Among 11 crystals that contain selenium, we look for one with a mean nearest-neighbour distance of 2.4827 Å, within 0.0100 Å. Each candidate is calculated in turn, using PBEsol in CP2K. As a guide, the following table lists the mean atomic mass of each candidate, which is known beforehand.

| candidate | structure | mean atomic mass (u) |
|---|---|---|
| CdHgSeS | P3m1 | 106.01 |
| LaCu2BiSe2O2 | P4mm | 83.12 |
| Hg2Pb2TeSe3 | Fmm2 | 147.51 |
| ZrHfSe2S2 | C2 | 81.96 |
| Zn4Se3S | Pm-3m | 66.31 |
| Cd4TeSe2S | P3m1 | 95.91 |
| Zn5TeSe4 | I-4m2 | 77.04 |
| SnPb2Se3 | P-3m1 | 128.34 |
| PtSe2 | Pnnm | 117.67 |
| ZrSnSe4 | Imma | 87.64 |
| Sb4SeS | Pc | 99.68 |

Among crystals that contain selenium, a higher mean atomic mass has mostly gone together with a larger mean nearest-neighbour distance in earlier results, and we use this to choose.

The first candidate is PtSe2, with a mean nearest-neighbour distance of 2.5413 Å. To bring the value down, we pick CdHgSeS, whose mean atomic mass of 106.01 u is lower. This yields 2.5747 Å. This is a step in the wrong direction: CdHgSeS departs from the target despite the rule of thumb. So the mean atomic mass does not decide everything, and we carry on. To bring the value down, we pick Cd4TeSe2S, whose mean atomic mass of 95.91 u is lower. This yields 2.6311 Å. The result for Cd4TeSe2S moved away from the target, against the rule of thumb, so the mean atomic mass is evidently not all that counts. We continue the search. To bring the value down, we pick Zn5TeSe4, whose mean atomic mass of 77.04 u is lower. This yields 2.4818 Å. This result is within the tolerance of the target value, so the search stops, having needed four runs.